Selecting a candidate by density from crystals that contain selenium

Target: a density of 6.44 g/cm³, within 0.09 g/cm³, among 11 crystals that contain selenium. Each candidate is calculated in turn with PBE in VASP.

Already available for all candidates is the mean atomic mass, shown below.

| candidate | structure | mean atomic mass (u) |
|---|---|---|
| LaPSe4 | P6/mmm | 80.96 |
| Tl2Se | P4/mmm | 162.58 |
| CaCrSe3 | P6_3/mmc | 65.80 |
| ZnSe7 | Cmmm | 77.27 |
| CuSbSe4 | P4mm | 83.53 |
| Sb2Se3 | P-4m2 | 96.09 |
| ZrSe3 | P2_1/m | 82.03 |
| Al3SiSe | P3m1 | 37.60 |
| Te3Se | P6_3/mmc | 115.44 |
| Te2Se | R-3m | 111.39 |
| Pt2Se3 | P-3m1 | 125.41 |

Within crystals that contain selenium, the mean atomic mass and the density have tended to rise together: those with a higher mean atomic mass mostly have a higher density. This informs the choice. A first calculation for CuSbSe4 returns 5.15 g/cm³. Too low. Moving to a higher mean atomic mass, the next candidate is Te3Se (115.44 u), which gives 6.66 g/cm³. The next choice follows a straight line through the last two results, which reaches the target at a mean atomic mass near 110.79 u. Nearest remaining is Te2Se (111.39 u), with 6.47 g/cm³. That matches the target of 6.44 g/cm³, and the search ends after three runs.